The task is to pick out, from 10 crystals of space group Cmm2 that contain silicon, one with a longitudinal speed of sound of 7.460 km/s within 0.080 km/s. The candidates are calculated singly with PBEsol in VASP. For each candidate, the mean nearest-neighbour distance is known from calculations done before. The values are:

```
candidate   mean nearest-neighbour distance (Å)
Si2GeSnO8                                 1.819
Si5GeSn2                                  2.440
Si5Sn2C                                   2.202
Si5Sn2Pb                                  2.481
SiGeSn2O8                                 1.874
TaWMo2Si8                                 2.608
SiGePb2O8                                 1.893
HfSiSn2O8                                 1.909
Hf2SiGeO8                                 1.872
HfSiGeSnO8                                1.866
```

In earlier results for crystals of space group Cmm2 that contain silicon, those with a larger mean nearest-neighbour distance have tended to show a lower longitudinal speed of sound, and we use that to choose the next candidate. We began with Si2GeSnO8, whose longitudinal speed of sound comes out at 8.869 km/s. To bring the value down to the target, we chose a crystal with a larger mean nearest-neighbour distance, namely Si5Sn2C at 2.202 Å. The result is 6.022 km/s. Since we fell short, the next candidate is HfSiGeSnO8, whose mean nearest-neighbour distance is smaller at 1.866 Å. It comes out at 7.526 km/s. This crystal meets the target of 7.460 km/s, which completes the search.